Which pressure gives Cd3Hg2Te5 (R3m) the wanted mean nearest-neighbour distance

We look for the pressure that brings the mean nearest-neighbour distance of Cd3Hg2Te5 (R3m) to 2.8473 Å (tolerance 0.0020 Å), calculating with PET-OMat-S in UPET. Only the settings 0, 0.5, 1 and 1.5 GPa are available for runs.

A first run at 0 GPa yields 2.8745 Å. The value so far is too high. Since pressure usually brings the atoms closer together, the next setting is 1 GPa, which gives 2.8477 Å. That is close enough to the target of 2.8473 Å, and no further runs are needed.